## Choosing the biaxial strain in the (001) plane to tune the strain normal to the plane of CaCu2O3 (Pmmn)

Using the unnamed code and PBEsol, we sought the biaxial strain in the (001) plane at which the strain normal to the plane of CaCu2O3 (Pmmn) comes to 1.313 %, with a tolerance of 0.100 %. The calculations are limited to -1, -0.5, +0.5 and +1 %.

First result: 0.656 %, at -0.5 %. With the value too low and given that a crystal that is stretched in a plane usually gets thinner across it, the search continues at -1 %: 1.346 %. The target, 1.313 %, is met within tolerance, and the search ends.